We want to find the biaxial strain in the (10-10) plane at which Si3Ge3N8 (R3) attains a volume per atom of 10.50 Å³, to within 0.03 Å³. This is done with a series of calculations using PBE in VASP. The settings available for the runs are limited to -1.2, 0, +1.2 and +2.4 %.

The first run, at 0 %, gives 10.65 Å³. The result up to this point is too high. It is known that stretching a crystal usually gives it more volume, so the setting has to be shifted accordingly, and with -1.2 % the calculation gives 10.48 Å³. Since this is within the tolerance, no further runs are needed, and the search ends after two runs.